## Finding the pressure that gives VW4Si10 (I4/mmm) a chosen volume per atom

Problem: find the pressure for which the calculated volume per atom of VW4Si10 (I4/mmm) lies within 0.02 Å³ of 13.14 Å³. Method: PBE, in Quantum ESPRESSO 7.5. Only the following settings are available for runs: 0, 2, 4, 6 and 8 GPa.

Starting at 2 GPa, we find 13.37 Å³. At this stage the value is too high. Physics helps with the next step: pressure lowers the volume per atom. We therefore choose 4 GPa, which gives 13.25 Å³. Drawing a straight line through the last two results, we expect the target near 5.8 GPa. We run at 6 GPa, the closest setting available, and obtain 13.13 Å³. The value falls within the tolerance, so no further runs are needed. In all, the search took three runs.